Using UPET and PET-OMAD-S, we search for the thickness of a film with (010) faces at which TiSi (Cmmm) reaches a mean nearest-neighbour distance of 2.6262 Å within 0.0006 Å. Calculations are available only at the following settings: 4.2, 8.4, 12.6 and 16.8 Å.

To start, we try 8.4 Å, which gives 2.6208 Å.

One run cannot show whether to increase or decrease the setting, and the value is too low. At 16.8 Å we obtain 2.6263 Å.

Here the result meets the target within the tolerance, and the search is complete after two runs.